For Ge (P6_3/mmc), I searched for the biaxial strain in the (0001) plane that gives a maximum zone-centre phonon frequency without LO shift of 293.06 cm⁻¹, within 1.00 cm⁻¹. The runs used PBEsol in GPAW. The runs are limited to -2, -1, 0, +1 and +2 %.

Starting at +2 %, I got 275.78 cm⁻¹. My first run sat at the very end of the available settings. Its value came out too low. So the search can only move in one direction. I ran +1 % next. The result is 280.30 cm⁻¹. Drawing a straight line through the last two points puts the target near -1.8 %. The nearest setting I can use is -2 %. It gives 299.82 cm⁻¹. A straight line through the last two runs reaches the target at about -1.0 %. The nearest available setting is -1 %, which gives 293.27 cm⁻¹. This is close enough to 293.06 cm⁻¹. The search ends after four runs.